The task is to find the biaxial strain in the (11-20) plane at which ScInCdO4 (R3m) has a density of 5.60 g/cm³, within 0.01 g/cm³. The runs use PBE in CP2K. The setting must be one of -3, -2, -1 and 0 %, as no other runs are possible.

The first run, at 0 %, gives 5.56 g/cm³. Next step: -2 %, chosen because the value is too low and stretching a crystal usually lowers its density. This run gives 5.64 g/cm³.

A straight line through the last two runs reaches the target at about -1.0 %. The nearest available setting is -1 %, which gives 5.60 g/cm³. That result is close enough to the target of 5.60 g/cm³, and the search stops after three runs.